This study identifies, by calculation, the biaxial strain in the (0001) plane required for the volume per atom of SiO2 (P3_121) to equal 13.8 Å³ within 0.1 Å³. All runs use PBE as implemented in VASP. No settings other than 0, +1.5, +3 and +4.5 % were included in the calculations.

At +4.5 %, the first run returns 14.3 Å³. The present value is too high. Because stretching a crystal usually gives it more volume, the appropriate next setting is +1.5 %, and this yields 13.8 Å³. As this matches 13.8 Å³ within the tolerance, the procedure is complete after two runs.